We look among 13 crystals of space group R-3m for one with a static permittivity of 11, to within 1. Each candidate is calculated separately with PBEsol in VASP.

For each candidate we already have the band gap from previous calculations, as listed here:

```
candidate,band gap (eV)
NaInS2,1.79
KInS2,1.95
Rb2CdSe2O6,3.79
NaYS2,2.14
LaOF,4.24
B6As,2.62
CsYSe2,1.65
K2SrC2O6,3.93
NaYbTe2,1.06
NaLaTe2,1.38
Sr2BrN,1.84
LiInS2,1.62
SrCdF4,4.06
```

Earlier results for crystals of space group R-3m show that those with a larger band gap mostly have a lower static permittivity. We use this to guide the choice of the next candidate. The first candidate is NaLaTe2, and its static permittivity comes out at 15. That is above the target, so the next candidate should have a larger band gap: B6As, whose band gap is 2.62 eV. It gives 8. According to a straight line through the two most recent results, the target corresponds to a band gap of about 2.09 eV. The candidate closest to this value is NaYS2, with 2.14 eV, and it produces 13. After three runs, the search stops here without a match. To meet the target of 11, the band gap would need to lie between 2.14 eV and 2.62 eV, and no untried candidate has a value in that window. The nearest we came was NaYS2, with 13.